## Crystals that contain oxygen: search by volume per atom

The task is to find, among 12 crystals that contain oxygen, one with a volume per atom within 0.20 Å³ of 10.47 Å³. Each candidate requires a separate PET-OMat-S calculation in UPET.

The following table gives the known mean atomic mass of all candidates.

| candidate | structure | mean atomic mass (u) |
|---|---|---|
| BiSbO4 | C2/c | 65.8 |
| ZrGeO3 | Amm2 | 42.4 |
| Li2Ta3MnO8 | R3m | 52.8 |
| Y2Ti2O7 | Fd-3m | 35.0 |
| LaFe3B4O12 | R32 | 27.1 |
| Hf3TiO8 | C222 | 59.3 |
| LaTiO3 | Pnma | 47.0 |
| ZrO2 | I4_1/amd | 41.1 |
| Li8CrO6 | R-3 | 13.6 |
| LiNbWO6 | R3 | 42.2 |
| ScTiO3 | cubic perovskite | 28.2 |
| MgSiO3 | R3c | 20.1 |

Earlier results for crystals that contain oxygen show that those with a higher mean atomic mass mostly have a larger volume per atom. This guides the choice of the next candidate.

Calculation begins with LiNbWO6, which gives 12.23 Å³.

The value is above the target, which calls for a lower mean atomic mass. ScTiO3, at 28.2 u, gives 11.41 Å³.

The result exceeds the target. The next candidate has a lower mean atomic mass: MgSiO3 (20.1 u), giving 8.63 Å³.

A linear estimate gives about 25.5 u for the mean atomic mass required. Among the candidates not yet calculated, LaFe3B4O12 is closest at 27.1 u. Its result is 10.57 Å³.

The tolerance is met, and this crystal is the one looked for. The search took four runs.